Finding the pressure that gives Se (P3_221) a chosen band gap

This section looks for the pressure that gives Se (P3_221) a band gap of 0.76 eV, allowing a tolerance of 0.03 eV. The calculations were carried out with r2SCAN+D3(BJ) in GPAW. The calculations were limited to the settings 0, 2, 4 and 6 GPa. Any answer therefore refers to one of these values rather than to a point in between.

The first run, at 0 GPa, gives 1.06 eV.

The first run used the setting at one end of the available range, and the value it gave was too high. This meant that only the settings on one side of it were left to try, so the next run used 2 GPa, which gave 0.75 eV.

This is within the tolerance, so the search ended here.